## Searching crystals that contain oxygen for a crystal with a wanted density

Using VASP 6.6.1 with PBE, we calculate the density of 13 crystals that contain oxygen, one at a time, until one reaches 5.372 g/cm³ within 0.100 g/cm³. Each candidate's mean atomic mass is already available, as shown below.

| candidate | mean atomic mass (u) |
|---|---|
| SnO2 (fluorite) | 50 |
| LuTaO4 (P2/c) | 70 |
| LiMg6GaO8 (P4/mmm) | 22 |
| Al2Ga2SnO8 (C2/m) | 34 |
| Ba3MgP2O (P4/mmm) | 73 |
| MgCdSe2O8 (C2/m) | 35 |
| NbBO4 (I4_1/amd) | 28 |
| K6Si2O7 (P2_1/c) | 27 |
| La2SO2 (P-3m1) | 68 |
| Ca2ZrPbO6 (P4/mmm) | 47 |
| In4GeO8 (C2/m) | 51 |
| Zn2CdO3 (P6_3mc) | 49 |
| CdW2SnO8 (P2) | 61 |

In earlier results for crystals that contain oxygen, candidates with a higher mean atomic mass were mostly those with a higher density. This informs which one we try next. The first result, for K6Si2O7, is 2.511 g/cm³. Since the value falls short, we try SnO2, whose mean atomic mass is higher at 50 u. It gives 7.336 g/cm³. The value is above the target. The next candidate should have a lower mean atomic mass. NbBO4 has 28 u, and it gives 5.121 g/cm³. The last two results point, on a straight line, to a mean atomic mass of about 30 u. The nearest remaining crystal is Al2Ga2SnO8, with 34 u, giving 4.950 g/cm³. The result for Al2Ga2SnO8 moved away from the target, against the rule of thumb, so the mean atomic mass is not all that counts. We continue the search. Since the value falls short, we try MgCdSe2O8, whose mean atomic mass is higher at 35 u. It gives 4.194 g/cm³. The result for MgCdSe2O8 breaks the rule of thumb, a reminder that the mean atomic mass is not the only factor. The search continues. Since the value falls short, we try Ca2ZrPbO6, whose mean atomic mass is higher at 47 u. It gives 5.373 g/cm³. That matches the target of 5.372 g/cm³, so this is the crystal sought.